To establish the biaxial strain in the (0001) plane that gives ZrHf2Se5S (P3m1) an in-plane stress of 1.2 GPa (tolerance 0.2 GPa), a series of vdW-DF-C09 calculations was performed with SIESTA. Runs are available at -1.6, -0.8, +0.8 and +1.6 % and at no other settings.

At −0.8 %, the initial run gave a value of −1.2 GPa. The value obtained so far was too low. Since more stretching needs more tensile stress, the next run used +0.8 %, which gave 1.2 GPa. With this value inside the tolerance, the search was concluded.